## Search over biaxial strain in the (001) plane for a set volume per atom in Ta3Nb4Ru7 (P4mm)

Target: a volume per atom of 16.149 Å³ for Ta3Nb4Ru7 (P4mm), within 0.010 Å³. The setting varied is biaxial strain in the (001) plane, and each run uses PBE in VASP 6.6.1. The choice of setting is confined to 0, +0.75, +1.5 and +2.25 %.

A first run at +1.5 % yields 16.227 Å³.

The value so far is too high. Since stretching a crystal usually gives it more volume, the next setting is +0.75 %, which gives 16.143 Å³.

That meets the target of 16.149 Å³ within the tolerance, and the search stops after two runs.

For exactly 16.149 Å³, interpolation between the runs gives a setting of about +0.804 %.